A target basal-plane lattice thermal conductivity at 300 K among crystals of space group P-31m

Among 8 crystals of space group P-31m, we look for one with a basal-plane lattice thermal conductivity at 300 K of 22.7 W/(m K) ± 0.2 W/(m K). Candidates are calculated one by one with PBEsol in VASP 6.6.1. Each candidate's Debye temperature is already available from earlier calculations, as shown here.

```
candidate  elastic Debye temperature (K)
CdAs2O6                            491.1
SrSb2O6                            404.0
CdP2O6                             651.2
SrBi2O6                            300.3
PbAs2O6                            425.6
BaSb2O6                            362.2
SrAs2O6                            506.7
HgAs2O6                            360.7
```

Earlier results for crystals of space group P-31m show that those with a higher Debye temperature mostly have a higher basal-plane lattice thermal conductivity at 300 K. This guides the choice.

The first candidate is PbAs2O6, with a basal-plane lattice thermal conductivity at 300 K of 9.4 W/(m K). The last result is below the target, so CdP2O6 follows, whose Debye temperature of 651.2 K is higher. It yields 22.7 W/(m K). With this result, the crystal fits the target of 22.7 W/(m K), and no further candidates are needed. The search took two runs.